Which share of Ge replaced by Si gives GeO2 (P4_12_12) the wanted band gap

This search looks for the share of Ge replaced by Si at which the band gap of GeO2 (P4_12_12) comes to 5.53 eV, within 0.10 eV, using PBE+D3(BJ) in Quantum ESPRESSO 7.5. All calculations use structures relaxed beforehand with PBE. The available runs cover 0, 25, 50, 75 and 100 % and no other settings.

The search begins at 50 %, with a result of 4.26 eV. The first result falls short of the target, but one point does not fix the direction. A run at 75 % gives 4.69 eV. Continuing in the same direction, we run at 100 %, which returns 5.53 eV. With the result inside the tolerance around the target of 5.53 eV, the search finishes after three runs.